Among 12 crystals of space group P6_3mc, we look for one with an effective electron mass of 0.42 mₑ within 0.02 mₑ. LDA calculations in CP2K 2026.2 handle one candidate after the other. Earlier calculations give the minimum direct gap of each candidate, listed below.

| candidate | minimum direct gap (eV) |
|---|---|
| MgCd2S3 | 1.40 |
| CdS | 0.89 |
| CaInAsO | 0.77 |
| GaSe | 0.76 |
| MoTeSe | 1.30 |
| Al2TeSe | 1.22 |
| MoSeS | 1.66 |
| CaHgSO | 0.69 |
| YAlCO | 2.07 |
| GaInSeS | 0.74 |
| ZnS | 2.09 |
| Ga2TeSe | 0.31 |

In earlier results, crystals of space group P6_3mc whose minimum direct gap is larger mostly show an effective electron mass that is larger. The choice of candidates relies on this.

CdS comes first and gives an effective electron mass of 0.10 mₑ. Too low, so we choose YAlCO, whose minimum direct gap is larger at 2.07 eV. Its result is 0.45 mₑ. Since the value is too high, we move to a smaller minimum direct gap and calculate MoSeS (1.66 eV), which yields 0.53 mₑ. The rule of thumb fails for MoSeS, whose result moves away from the target. Other factors besides the minimum direct gap matter. To bring the value down, the next candidate is Al2TeSe, with a smaller minimum direct gap of 1.22 eV. It gives 0.41 mₑ. The result falls within the tolerance of the target, so this crystal is the one sought, found after four runs.